This search sought the share of S replaced by Se giving SiS2 (CdI2 type) a maximum zone-centre vibration frequency of 475 cm⁻¹, within 6 cm⁻¹. All runs used PET-OMat-S+D3(BJ) with UPET 0.3.1. Runs were possible only at 0, 25, 50, 87.5 and 100 %.

A first calculation at 25 % returned 549 cm⁻¹. The value was above the target. With a single run the direction was unknown, so a second run followed at 87.5 %, giving 473 cm⁻¹. As this lay within the tolerance, the search stopped here, having used two runs.